On the choice of share of Al replaced by In that gives AlF3 (ReO3 type) a desired volume per atom

This section follows a search for the share of Al replaced by In that gives AlF3 (ReO3 type) a volume per atom of 14.6 Å³, within 0.4 Å³, the volume per atom being calculated with PET-MAD-S 1.6 in UPET. Only the settings 0, 33.3, 66.7 and 100 % are open to calculation, which means that the value in question has to be located within this fixed set.

The search opens with a run at 33.3 %, which gives 13.5 Å³. The value is below the target, and a single run leaves open which way to go. A further run is therefore made at 66.7 %, with the result 15.5 Å³. With 33.3 % and 66.7 % adjacent among the available settings and their results lying on opposite sides of 14.6 Å³, no setting remains that could satisfy the tolerance. The nearest result, 15.5 Å³, comes from 66.7 %. A linear estimate between the two suggests that the target would be met at about 52 %.